For Li2O (antifluorite), at which biaxial strain in the (111) plane does the in-plane stress come to 2.15 GPa within 0.40 GPa? This is settled by r2SCAN calculations in VASP 6.6.1. Only -2, -1, +1 and +2 % are on offer as run settings.

At +2 % the calculation returns 3.19 GPa. Because more stretching needs more tensile stress, and the current value is too high, −1 % is the setting to try next. It gives −1.98 GPa. The last two runs, joined by a straight line, point to roughly +1.4 %. Running at +1 %, the nearest available, gives 1.32 GPa. Search ends without a match. The target of 2.15 GPa falls between the results for +1 % and +2 %, adjacent settings, and both miss by more than the tolerance. Best available: +1 %, giving 1.32 GPa. Linear interpolation puts the target at roughly +1.4 %.

All runs so far, in the order they were made:

```
strain (%)  in-plane stress (GPa)
2                            3.19
−1                          −1.98
1                            1.32
```